We screen 11 crystals of space group Cmc2_1 for a band gap of 0.589 eV, with a tolerance of 0.100 eV. Each calculation uses PBE in GPAW and treats a single candidate. Known values of the formation energy, from earlier calculations, are listed for each candidate in the table.

<table>
<tr><th>candidate</th><th>formation energy (eV/atom)</th></tr>
<tr><td>Mg2ZnO3</td><td>-2.223</td></tr>
<tr><td>Ge3N2O3</td><td>-0.721</td></tr>
<tr><td>RuMoN2</td><td>0.095</td></tr>
<tr><td>WP2</td><td>-0.404</td></tr>
<tr><td>Na2S3</td><td>-0.665</td></tr>
<tr><td>HfGeTe4</td><td>-0.468</td></tr>
<tr><td>Li2S3</td><td>-0.706</td></tr>
<tr><td>Zr3N2O3</td><td>-2.595</td></tr>
<tr><td>Cd3Se2S</td><td>-0.634</td></tr>
<tr><td>K2S3</td><td>-0.809</td></tr>
<tr><td>HfSiTe4</td><td>-0.433</td></tr>
</table>

Previous results on crystals of space group Cmc2_1 indicate that the band gap is mostly smaller where the formation energy is higher. The search relies on this trend.

We compute Ge3N2O3 first and obtain 0.928 eV.

The value lies above the target, so we move to a higher formation energy. HfSiTe4 has -0.433 eV/atom and gives 0.467 eV.

We draw a straight line through the last two results. It places the target near a formation energy of -0.509 eV/atom. The nearest remaining candidate, HfGeTe4 at -0.468 eV/atom, gives 0.431 eV.

The result for HfGeTe4 moved away from the target, against the rule of thumb. The formation energy is therefore not the only factor. The search continues. Since the value is below the target, we try Cd3Se2S, with a lower formation energy of -0.634 eV/atom. This gives 0.616 eV.

The target, 0.589 eV, is thus met by this crystal. In total the search took four runs.